Which of 13 crystals that contain tellurium has a Debye temperature of 283 K, within 5 K? To answer this, PET-OMat-S calculations are run in UPET 0.3.1 on one candidate after another. Each candidate's mean atomic mass is known from the outset and is listed below.

```json
[
  {"candidate": "MgPbTeSe (P3m1)", "mean atomic mass (u)": 109.5},
  {"candidate": "MgZnHg3Te5 (Imm2)", "mean atomic mass (u)": 132.9},
  {"candidate": "Pb4Te3Se (P4/mmm)", "mean atomic mass (u)": 161.3},
  {"candidate": "Ge2TeS (P4/mmm)", "mean atomic mass (u)": 76.2},
  {"candidate": "GeSnTeSe (R3m)", "mean atomic mass (u)": 99.5},
  {"candidate": "Nb5Te2S2 (C2/m)", "mean atomic mass (u)": 87.1},
  {"candidate": "Hg4TeS3 (P-43m)", "mean atomic mass (u)": 128.3},
  {"candidate": "Mg2HgTe2Se (I-4m2)", "mean atomic mass (u)": 97.2},
  {"candidate": "GeSn2TeSe3 (P1)", "mean atomic mass (u)": 96.4},
  {"candidate": "Mg4Cd4Te5Se3 (Pm)", "mean atomic mass (u)": 88.9},
  {"candidate": "Fe3Te4 (C2/m)", "mean atomic mass (u)": 96.8},
  {"candidate": "ZnCdCu4Pb2Te8 (Amm2)", "mean atomic mass (u)": 116.7},
  {"candidate": "Mg2Zn2TeS3 (P3m1)", "mean atomic mass (u)": 50.4}
]
```

For crystals that contain tellurium, it is known from earlier results that the mean atomic mass and the Debye temperature mostly move in opposite directions: those with a higher mean atomic mass tend to have a lower Debye temperature. This served as a guide in choosing.

Starting with Mg2HgTe2Se, the calculated Debye temperature is 176 K. This is too low, so a crystal with a lower mean atomic mass is tried next: Mg2Zn2TeS3, whose mean atomic mass is 50.4 u. It gives 287 K. This value meets the target within the tolerance, so this crystal is the one being looked for.